Finding the biaxial strain in the (001) plane that gives GaInSb2 (P-4m2) the wanted maximum zone-centre phonon frequency without LO shift

What we want is the biaxial strain in the (001) plane at which GaInSb2 (P-4m2) has a maximum zone-centre phonon frequency without LO shift of 213.43 cm⁻¹, give or take 0.50 cm⁻¹. To find it, we run PET-OMAD-S+D3(BJ) calculations in UPET. The runs available to us cover -2, -1, 0, +1 and +2 %, and nothing in between.

The first run, at 0 %, gives 210.70 cm⁻¹. That's too low, and from one run we can't tell which way to move, so the next run is at +2 %. It gives 205.07 cm⁻¹. A straight line through the last two runs hits the target at about −1.0 %. The nearest available setting is −1 %, and there we get 213.29 cm⁻¹. That is within the tolerance, so we stop.

Here are all the runs from above, listed in the order they were done.

```
strain (%)  max. phonon at Γ, no LO shift (cm⁻¹)
0                                         210.70
2                                         205.07
−1                                        213.29
```